Search log for KInP2S7 (C2): which pressure gives a lattice parameter a of 8.702 Å, with a tolerance of 0.010 Å? Each point is an HSE06 calculation in the unnamed plane-wave code. Only 0, 0.5, 1 and 2 GPa are available as settings for the runs.

A first run is made at 1 GPa and gives 8.734 Å. Because pressure usually shortens the lattice parameters, a value that is too high means stepping toward 2 GPa. Result: 8.674 Å. Between the neighbouring settings 1 GPa and 2 GPa the result passes 8.702 Å, but neither run lands within tolerance. Best available is 2 GPa (8.674 Å). Interpolating linearly gives about 1.53 GPa.